The goal is a density of 4.76 g/cm³ for GaAlSb2 (R3m), within 0.01 g/cm³. We vary the biaxial strain in the (0001) plane and calculate each setting with PET-MAD-S 1.6 in UPET. The workflow accepts only -1, 0, +1 and +2 % as settings, so the answer has to come from this list.

At 0 %, the first calculation yields 4.83 g/cm³. So far the result is too high. We know that stretching a crystal usually lowers its density, so the next run uses +2 % and gives 4.69 g/cm³. Fitting a straight line to the last two runs puts the target near +1.0 %. We take +1 %, the closest setting, which yields 4.76 g/cm³. That is within the tolerance, so no further runs are needed.